## Finding a crystal with a specified basal-plane lattice thermal conductivity at 300 K among crystals of space group I-4m2

The question is which of 12 crystals of space group I-4m2 has a basal-plane lattice thermal conductivity at 300 K of 25 W/(m K), within 4 W/(m K). The basal-plane lattice thermal conductivity at 300 K is calculated for one candidate at a time with PET-OMat-S in UPET 0.3.1.

The following table lists the mean atomic mass of the candidates, which is known beforehand.

| candidate | mean atomic mass (u) |
|---|---|
| Zn2HgTe3 | 119.02 |
| Al2BN3 | 17.80 |
| MgCd2S3 | 57.55 |
| Al3As2P | 43.63 |
| Al3Sb2P | 59.24 |
| Al2In3P5 | 55.33 |
| AlGa2SbP2 | 58.36 |
| MgZn2Se2S | 57.51 |
| Al2InN3 | 35.13 |
| AlB2N3 | 15.10 |
| Ga3In5Sb8 | 109.83 |
| MgCd2Se3 | 81.01 |

The choice was guided by a trend seen in earlier results for crystals of space group I-4m2: a higher mean atomic mass mostly comes with a lower basal-plane lattice thermal conductivity at 300 K. Starting with Ga3In5Sb8, a value of 8 W/(m K) is found. To bring the result up, MgCd2Se3 was tried, having a lower mean atomic mass of 81.01 u. It gives 7 W/(m K). The rule of thumb fails for MgCd2Se3, whose result is further from the target. This shows that mean atomic mass is not the whole story, and the search continues. As the result is below the target, Al3Sb2P was chosen next for its lower mean atomic mass (59.24 u). This gives 25 W/(m K). This is therefore the crystal that was being looked for, with the target of 25 W/(m K) met within tolerance.